Which biaxial strain in the (11-20) plane sets the minimum optical phonon frequency of InCuO2 (P6_3/mmc) to a given value

The aim is the biaxial strain in the (11-20) plane at which InCuO2 (P6_3/mmc) has a minimum optical phonon frequency of 37.3 cm⁻¹ (tolerance 0.7 cm⁻¹). Runs were done with PET-MAD-S 1.6+D3(BJ) in UPET. Only -1.6, -0.8, 0, +0.8 and +1.6 % can be run, and nothing in between.

Starting at 0 % gives 34.3 cm⁻¹.

Below the target, and one run cannot tell which way to move. At -1.6 %: 25.8 cm⁻¹.

A straight-line estimate through the last two runs gives about +0.56 %. Running the nearest setting, +0.8 %, yields 36.9 cm⁻¹.

The target was 37.3 cm⁻¹, and this result is within the tolerance, which ends the search.